## A target maximum zone-centre phonon frequency without LO shift among crystals of three elements

The task is to pick, from 13 crystals of three elements, one with a maximum zone-centre phonon frequency without LO shift of 203.23 cm⁻¹, allowing 10.00 cm⁻¹ either way. The maximum zone-centre phonon frequency without LO shift of each candidate is calculated with rev-vdW-DF2 in VASP, one at a time.

For each candidate, the bulk modulus is known from previous calculations. These values are collected here.

<table>
<tr><th>candidate</th><th>bulk modulus (GPa)</th></tr>
<tr><td>MgCdO2 (P4/nmm)</td><td>141.5</td></tr>
<tr><td>CdPbCl4 (P2/m)</td><td>19.6</td></tr>
<tr><td>Ge2SeS (P4/mmm)</td><td>62.7</td></tr>
<tr><td>AgAuS2 (C2/m)</td><td>40.3</td></tr>
<tr><td>BiSbS3 (R3m)</td><td>36.1</td></tr>
<tr><td>NiH2O2 (P-3m1)</td><td>65.5</td></tr>
<tr><td>GeSnO2 (P4mm)</td><td>43.7</td></tr>
<tr><td>As2Te2Se (R-3m)</td><td>38.2</td></tr>
<tr><td>TaWTe4 (P-6m2)</td><td>39.0</td></tr>
<tr><td>GeSnS2 (Pmc2_1)</td><td>33.5</td></tr>
<tr><td>CrMoS4 (P-6m2)</td><td>55.7</td></tr>
<tr><td>La2GeCl2 (R-3m)</td><td>26.9</td></tr>
<tr><td>SnPbO2 (P4mm)</td><td>36.5</td></tr>
</table>

Earlier results for crystals of three elements show that those with a higher bulk modulus mostly have a higher maximum zone-centre phonon frequency without LO shift. We used this to guide our choice of candidates.

We start with NiH2O2. Its maximum zone-centre phonon frequency without LO shift is 3595.64 cm⁻¹. That is too high. The next candidate should have a lower bulk modulus, so we choose CdPbCl4, with 19.6 GPa, and obtain 206.75 cm⁻¹. With this result the crystal meets the requirement, and the search stops.